We sought, among 9 crystals that contain calcium, one with a formation energy of -0.6643 eV/atom, within 0.0700 eV/atom. The formation energy was calculated for one candidate at a time, using PBE in SIESTA 5.4.2. For each candidate, the table below lists the volume per atom from earlier calculations.

```
candidate            volume per atom (Å³)
CaLi9Co2 (P6/mmm)                  17.166
BaCaCu2O4 (Amm2)                   15.125
CaSi (Cmcm)                        23.803
CaZn2As2 (P-3m1)                   21.214
BaCaCd2O4 (P4/mmm)                 16.617
CaNi2 (cubic Laves)                15.563
SrCaCd2O4 (P4/mmm)                 15.688
CaPd2 (cubic Laves)                19.198
CaZr2PbO6 (Amm2)                   14.239
```

For crystals that contain calcium, earlier results indicate that the formation energy is mostly higher where the volume per atom is larger. This served as a guide in the search.

Starting with CaPd2, we obtain a formation energy of -0.7357 eV/atom. Being too low, the value calls for a larger volume per atom. For CaZn2As2, with 21.214 Å³, the result is -0.6744 eV/atom. With this result within the tolerance, the crystal meets the target of -0.6643 eV/atom, and no further candidates were examined.